### In2AsN (R3m): finding the biaxial strain in the (11-20) plane that gives the wanted strain normal to the plane

At which biaxial strain in the (11-20) plane does the strain normal to the plane of In2AsN (R3m) reach 3.02 %, within 0.30 %? I answered this with PBE calculations in VASP. Runs are possible at -3, -1.5, +1.5 and +3 % and at no other settings.

The first run, at +1.5 %, gives -1.30 %. The result so far is too low. Since a crystal that is stretched in a plane usually gets thinner across it, I moved to -3 %, which gives 2.92 %. This lies within the tolerance, which ends the search after two runs.